### Screening films that contain tin by electron affinity

The task: find one of 15 films that contain tin whose electron affinity is 2.7 eV, within 0.1 eV. We calculate candidates one by one with r2SCAN in VASP. We already know the mean nearest-neighbour distance of every candidate from earlier calculations. Here they are.

<table>
<tr><th>candidate</th><th>crystal structure</th><th>film</th><th>mean nearest-neighbour distance (Å)</th></tr>
<tr><td>SnPb2Se3(11-20)</td><td>P-3m1</td><td>8.6 Å</td><td>2.808</td></tr>
<tr><td>Cs2SnI6(111)</td><td>Fm-3m</td><td>6.7 Å</td><td>3.130</td></tr>
<tr><td>Mg2Sn(111)</td><td>antifluorite</td><td>15.7 Å</td><td>2.888</td></tr>
<tr><td>BaAg2SnS4(010)</td><td>I222</td><td>10.7 Å</td><td>2.516</td></tr>
<tr><td>Ge4SnTe4Se(11-20)</td><td>R3m</td><td>6.3 Å</td><td>2.650</td></tr>
<tr><td>SnS2(001)</td><td>Fd-3m</td><td>5.2 Å</td><td>2.474</td></tr>
<tr><td>Ge2SnN4(010)</td><td>P2_1/m</td><td>8.0 Å</td><td>1.836</td></tr>
<tr><td>Si2Ge2SnC(11-20)</td><td>P3m1</td><td>7.6 Å</td><td>2.161</td></tr>
<tr><td>Sn3N4(0001)</td><td>P6_3/m</td><td>5.2 Å</td><td>2.005</td></tr>
<tr><td>KSnAs(10-10)</td><td>P6_3mc</td><td>7.1 Å</td><td>2.859</td></tr>
<tr><td>Sr2TiSnO6(100)</td><td>I4/m</td><td>8.4 Å</td><td>2.043</td></tr>
<tr><td>Ca2GeSn(010)</td><td>Amm2</td><td>4.6 Å</td><td>2.891</td></tr>
<tr><td>CdSnAs2(110)</td><td>I-42d</td><td>8.7 Å</td><td>2.603</td></tr>
<tr><td>HfSnS4(110)</td><td>Imma</td><td>7.8 Å</td><td>2.437</td></tr>
<tr><td>Cs2SnCl6(111)</td><td>Fm-3m</td><td>17.9 Å</td><td>2.724</td></tr>
</table>

Earlier results for films that contain tin show that those with a larger mean nearest-neighbour distance mostly have a smaller electron affinity. We use this to guide the choice.

Candidate one is Mg2Sn(111). The calculation gives 3.0 eV.

This is too high. So we pick a crystal with a larger mean nearest-neighbour distance: Ca2GeSn(010), with 2.891 Å. It gives 2.7 eV.

This crystal fits the target of 2.7 eV. We end the search here.